The task is to find, among 14 crystals of space group P6_3/mmc that contain silicon, one with a mean nearest-neighbour distance of 2.2337 Å, to within 0.0200 Å. Each candidate is calculated separately with PBEsol in the unnamed code.

Before the search begins, the mean atomic mass is already available for every candidate, as shown below.

\begin{tabular}{lr}
\hline
candidate & mean atomic mass (u) \\
\hline
Ta4SiC3 & 98.49 \\
NiSi & 43.39 \\
Re2Si & 133.50 \\
LaRuSi & 89.36 \\
Ti4SiC3 & 31.95 \\
Ta3SiC2 & 99.16 \\
SrZnSi & 60.36 \\
Nb4SiC3 & 54.47 \\
CuAgSi & 66.50 \\
Ag2SiPb & 112.76 \\
Ni3Si & 51.04 \\
V4SiC3 & 33.49 \\
Co3Si & 51.22 \\
Pt2Si3 & 94.88 \\
\hline
\end{tabular}

For crystals of space group P6_3/mmc that contain silicon, previous results suggest a simple guide: where the mean atomic mass is higher, the mean nearest-neighbour distance is mostly larger as well. The candidates are picked with this in mind.

We begin with Nb4SiC3. Its mean nearest-neighbour distance comes out as 2.2549 Å. The value is too high. A lower mean atomic mass should help, so Co3Si (51.22 u) is next. Its result is 2.4083 Å. Contrary to the rule of thumb, Co3Si takes the value further from the target. Clearly the mean atomic mass is not the only factor, and we go on. Since the result lies above the target, we turn to a crystal with a lower mean atomic mass. This is Ti4SiC3, at 31.95 u, and it gives 2.1671 Å. A linear estimate from the last two results places the target near a mean atomic mass of 37.27 u. The closest remaining candidate is V4SiC3, at 33.49 u. It gives 2.0882 Å. With V4SiC3 the value moved away from the target. The mean atomic mass is a useful guide but not a complete one, so we continue. Since the result lies below the target, we turn to a crystal with a higher mean atomic mass. This is Ni3Si, at 51.04 u, and it gives 2.4264 Å. The last two points, on a straight line, reach the target at a mean atomic mass near 41.04 u. The nearest candidate still untried is NiSi (43.39 u), which gives 2.2302 Å. This is close enough to 2.2337 Å, so this crystal is the answer to the search.